## The band gap of crystals of space group P31m that contain phosphorus and a search for a target value

There are 10 crystals of space group P31m that contain phosphorus to choose from, and the one wanted has a band gap of 1.4 eV, to within 0.1 eV. Its band gap is found by calculations with PBEsol in VASP 6.6.1, done for one candidate after another.

The table below lists the known mean atomic mass for each of the candidates.

| candidate | mean atomic mass (u) |
|---|---|
| In6PN5 | 65.83 |
| Al6PN5 | 21.91 |
| In6P5N | 71.48 |
| In6SbAs3P2 | 91.45 |
| Al6As2PN3 | 32.06 |
| Sc2AlGa3P6 | 42.66 |
| B6PN5 | 13.82 |
| Al6Sb2As3P | 55.10 |
| Ga6PN5 | 43.28 |
| Al5InP6 | 36.30 |

Earlier results for crystals of space group P31m that contain phosphorus show that those with a higher mean atomic mass mostly have a lower value of the band gap. This was used to guide the choice of candidates.

1. The first calculation is for In6PN5 and gives 0.0 eV.
2. The result lies below the target, so Sc2AlGa3P6 is tried next, as its mean atomic mass is lower (42.66 u). It gives 1.4 eV.

Since this lies within the tolerance, this crystal is the one being searched for.